**Matching a set minimum direct gap within crystals that contain zinc**

The target is a minimum direct gap of 2.758 eV, with a tolerance of 0.080 eV, among 9 crystals that contain zinc. Each candidate is calculated in turn with LDA in SIESTA 5.4.2. From earlier calculations, the candidates have the following values of the volume per atom.

```json
[
  {"candidate": "ZnWO4", "structure": "P2/c", "volume per atom (Å³)": 10.57},
  {"candidate": "Na2Zn2TeC", "structure": "Pmm2", "volume per atom (Å³)": 19.85},
  {"candidate": "NaScZn4N4", "structure": "P2/m", "volume per atom (Å³)": 10.86},
  {"candidate": "ZnTe", "structure": "R3m", "volume per atom (Å³)": 27.83},
  {"candidate": "NaZnHBr2", "structure": "Pmmm", "volume per atom (Å³)": 18.69},
  {"candidate": "Zn2Al3InO8", "structure": "R-3m", "volume per atom (Å³)": 9.99},
  {"candidate": "Mg2Zn3O5", "structure": "Imm2", "volume per atom (Å³)": 11.51},
  {"candidate": "ZnCd2Se3", "structure": "I-4m2", "volume per atom (Å³)": 25.05},
  {"candidate": "MgZn3O4", "structure": "P3m1", "volume per atom (Å³)": 11.52}
]
```

Earlier results for crystals that contain zinc show that those with a larger volume per atom mostly have a smaller minimum direct gap. This guides the choice of candidates.

A first calculation for NaScZn4N4 yields a minimum direct gap of 1.191 eV.

Too low. The search turns to Zn2Al3InO8, whose volume per atom of 9.99 Å³ is smaller, and finds 3.189 eV.

Since the value is above the target, a candidate with a larger volume per atom is chosen: ZnWO4, at 10.57 Å³. Its result is 2.809 eV.

This crystal is the one that was looked for, found after three runs.